Strain along [100] under uniaxial stress as a route to a target band gap in LaYAl2O6 (I-42m)

For LaYAl2O6 (I-42m), the aim is a band gap of 3.632 eV, within 0.004 eV, and the strain along [100] under uniaxial stress needed for it is sought through calculations with PBEsol in VASP 6.6.1. Runs could be performed at -1.6, -0.8, 0, +0.8 and +1.6 % and at no other settings.

Starting at 0 %, the value obtained is 3.606 eV.

Too low as it stands, the result leaves the direction open, so the next run is placed at +0.8 %. It gives 3.621 eV.

On a straight line through the two latest results, the target falls at about +1.39 %, and the run at +1.6 %, the nearest available setting, gives 3.639 eV.

Although the results for +0.8 % and +1.6 % enclose the target of 3.632 eV, neither lies within the tolerance, and no setting between them is available. The nearer one, +1.6 %, gives 3.639 eV. Interpolating linearly suggests a setting of about +1.29 %.

The runs described above are collected in the table below, in the order in which they were carried out.

\begin{tabular}{lr}
\hline
strain (\%) & band gap (eV) \\
\hline
0 & 3.606 \\
0.8 & 3.621 \\
1.6 & 3.639 \\
\hline
\end{tabular}